## Finding the biaxial strain in the (10-10) plane at which ZrMoN2 (P-6m2) reaches a set volume per atom

For ZrMoN2 (P-6m2) I look for the biaxial strain in the (10-10) plane that brings the volume per atom to 11.164 Å³, give or take 0.030 Å³, using r2SCAN in VASP. My calculations are restricted to -2, -1, 0, +1 and +2 %, so the answer has to come from those runs.

First run at 0 %: 10.979 Å³.

The value so far is too low. Since stretching a crystal usually gives it more volume, I moved to +1 %, which gives 11.113 Å³.

Right direction, too small a step. Next run at +2 %: 11.252 Å³.

Search finished with no setting inside the tolerance. +1 % and +2 % sit next to each other and their results enclose 11.164 Å³. The better of the two is +1 %, giving 11.113 Å³. A straight line through both results crosses 11.164 Å³ at about +1.4 %.